Which of 13 films with (11-20) faces has an ionisation energy of 5.661 eV, within 0.100 eV? We answer this one candidate at a time. Each calculation uses HSEsol in VASP 6.6.1. All structures had been relaxed with PBEsol before this step.

The band gaps below are taken from earlier calculations, one per candidate.

| candidate | crystal structure | film | band gap (eV) |
|---|---|---|---|
| LuCuS2(11-20) | P3m1 | 7.6 Å | 2.74 |
| Hg2SeS(11-20) | P3m1 | 4.3 Å | 2.29 |
| Pb5Te4Se(11-20) | R-3m | 4.5 Å | 1.61 |
| SiC(11-20) | wurtzite | 10.8 Å, H-capped | 3.64 |
| Y6Sc3Al3S4O14(11-20) | – | 8 Å, S at the surface | 4.43 |
| Cd3Ge5Pb2N10(11-20) | – | 8 Å, Pb at the surface | 1.43 |
| Ga2AsP(11-20) | R3m | 5.9 Å | 0.80 |
| CdHgSeS(11-20) | R3m | 4.2 Å | 2.39 |
| GaIn2As3(11-20) | P3m1 | 6.3 Å | 0.87 |
| CdHg2Te3(11-20) | P3m1 | 9.2 Å | 1.45 |
| Al2SbP(11-20) | P3m1 | 4.1 Å | 2.35 |
| MgZn3O4(11-20) | R3m | 6.5 Å | 3.27 |
| WO3(11-20) | P6/mmm | 8.6 Å | 1.67 |

We limit the rule to films with (11-20) faces. For these, earlier results show that a larger band gap mostly means a higher ionisation energy. The next candidate is chosen accordingly.

1. We start with WO3(11-20). The result is 7.888 eV.
2. The result lies above the target. So we move to a smaller band gap. Ga2AsP(11-20), with 0.80 eV, gives 5.617 eV.

This crystal meets the target of 5.661 eV. The search stops here.